**ZrS2 (single layer): setting the electron affinity by changing the biaxial strain in its plane**

This search looks for the biaxial strain in its plane at which the electron affinity of ZrS2 (single layer) comes to 5.218 eV, within 0.007 eV. Each run uses r2SCAN in GPAW 26.7.0. Only the values -1.5, -0.75, 0, +0.75 and +1.5 % can be sampled in the calculations.

The search begins at 0 %, which gives 5.233 eV. The result is above the target. A single run cannot show the direction, so the next run is at −0.75 %. It gives 5.271 eV. The direction was wrong. A run on the other side, at +0.75 %, gives 5.197 eV. No setting meets the target. The settings 0 % and +0.75 % are neighbours, and the target of 5.218 eV lies between their results. Neither result is within the tolerance. The closest is 0 %, with 5.233 eV. A straight line between the two results reaches the target at about +0.31 %.